Using the unnamed code with r2SCAN+D3(BJ), we determine the pressure at which the density of H4C8N (P-1) comes to 1.54 g/cm³, allowing a tolerance of 0.03 g/cm³. Runs are limited to 0, 2, 3 and 4 GPa, and no intermediate settings are available.

At 0 GPa, the starting point, the result is 1.44 g/cm³. Physically, pressure raises the density. As the value so far is too low, the next run was made with 3 GPa, which yields 1.66 g/cm³. Drawing a straight line through the two most recent points gives about 1.4 GPa for the target. The closest setting we can use is 2 GPa, and it yields 1.61 g/cm³. Between the neighbouring settings 0 GPa and 2 GPa the result passes the target of 1.54 g/cm³, but neither of them falls within the tolerance. Of the two, 2 GPa comes closest, with 1.61 g/cm³. Interpolating linearly, the target would be reached at about 1.2 GPa.

The table below gives the complete set of runs described here, in chronological order.

```
pressure (GPa)  density (g/cm³)
0                          1.44
3                          1.66
2                          1.61
```